**Screening of crystals that contain hafnium for a given mean nearest-neighbour distance**

This search aims to identify, among 12 crystals that contain hafnium, one whose mean nearest-neighbour distance equals 2.24 Å within 0.02 Å. The mean nearest-neighbour distance of each candidate is computed individually with PBE in VASP. Values of mean atomic mass, already available for each candidate, are as follows.

| candidate | mean atomic mass (u) |
|---|---|
| MgHf2O5 (Cmcm) | 58 |
| Hf2NbMoN4 (P3m1) | 75 |
| ZrHf3P3C (Amm2) | 91 |
| ZrHf4C4N (R3m) | 87 |
| Hf3NbO8 (I-42m) | 63 |
| ZrHfCN (P-6m2) | 74 |
| ZrHf3O8 (C222) | 63 |
| Hf3SnO8 (P4/mmm) | 65 |
| HfTiPb2O6 (P4mm) | 74 |
| HfV2IrO8 (C2/m) | 50 |
| HfTaN2 (P-6m2) | 97 |
| HfSnS4 (I4_1/a) | 71 |

In earlier results for crystals that contain hafnium, the mean nearest-neighbour distances and mean atomic masses mostly rise together: a higher mean atomic mass goes with a larger mean nearest-neighbour distance. The search draws on this.

For ZrHf3O8, the first candidate, the result is 2.07 Å. This is below the target, so a crystal with a higher mean atomic mass is taken next. The choice is Hf2NbMoN4, whose mean atomic mass is 75 u, and it gives 2.25 Å. This crystal is therefore the one sought, and the search ends here.